The biaxial strain in the (0001) plane at which ZnO (wurtzite) attains a maximum zone-centre phonon frequency without LO shift of 536.74 cm⁻¹, within 1.00 cm⁻¹, is sought through calculations with PBEsol in VASP 6.6.1. The computed data cover only the settings -2.4, -1.6, -0.8 and 0 %.

A first calculation at −0.8 % yields 544.87 cm⁻¹. To learn which way lowers the value, which is too high, a second run at −2.4 % follows, with 563.24 cm⁻¹.

A linear estimate places the target at about −0.09 %. The run at the nearest setting, 0 %, yields 537.33 cm⁻¹. As this lies within the tolerance, no further runs are needed. The search took three runs.

The runs are tabulated below in order of execution.

| strain (%) | max. phonon at Γ, no LO shift (cm⁻¹) |
|---|---|
| −0.8 | 544.87 |
| −2.4 | 563.24 |
| 0 | 537.33 |